We searched for the pressure that brought the band gap of CaTiO3 (cubic perovskite) to 4.08 eV, to within 0.01 eV, using GLLB-SC calculations in GPAW. The atomic positions and cells came from an earlier relaxation with r2SCAN. Only a fixed set of settings was available for the simulations: 0, 4, 8 and 12 GPa.

A first calculation at 8 GPa yielded 4.13 eV.
The first value was too high. Without knowing which way to move, we ran a second calculation at 0 GPa, which gave 4.02 eV.
A linear estimate from the last two runs put the target near 4.4 GPa, so the run was made at 4 GPa, the closest setting available. It gave 4.08 eV.
That was close enough to 4.08 eV, and the search ended after three runs.